Which of 13 crystals of four elements has a volume per atom of 17.2 Å³, within 0.2 Å³? The volume per atom is calculated with PBE+U in VASP 6.6.1, one candidate at a time.

Each candidate comes with a known mean atomic mass, listed below.

```
candidate,structure,mean atomic mass (u)
FePbBiO5,C2/m,69.00
NaLiV3O7,Fmmm,24.56
Rb4ZnNi3F12,Im-3m,40.57
Cs2FeAg3O4,Ibam,70.93
CrCo4SiO8,C2,31.70
K2Mn2ZnO6,C222_1,31.77
CaCr2SiO6,C2,26.81
SrNiSi2O6,C2/c,29.85
KNaCrF5,Cmcm,26.13
CrIn6Sn2O9,Fm-3m,62.35
V2AgAuO4,Ama2,58.84
Ba3NbV2O9,P1,50.05
NaMnAg2F6,P2_1/c,40.77
```

Earlier results for crystals of four elements show that those with a higher mean atomic mass mostly have a larger volume per atom. This guides the choice.

The search starts with Rb4ZnNi3F12: 14.2 Å³. Too low. Moving to a higher mean atomic mass, the next candidate is CrIn6Sn2O9 (62.35 u), which yields 17.1 Å³. That meets the target of 17.2 Å³, and the search stops after two runs.